# Finding the pressure that gives MgTiO3 (R-3) a chosen lattice parameter c

This search looks for the pressure that gives MgTiO3 (R-3) a lattice parameter c of 13.79 Å. The tolerance is 0.02 Å. Each run uses rigid-ion Morse in LAMMPS. Settings are fixed in advance. They are 0, 2.5, 5 and 10 GPa, and runs are possible at these only.

The search starts at 2.5 GPa. The result is 14.01 Å.
The value so far is too high. It is known that pressure usually shortens the lattice parameters. The next setting is therefore 10 GPa. It gives 13.78 Å.
This lies within the tolerance. The search took two runs.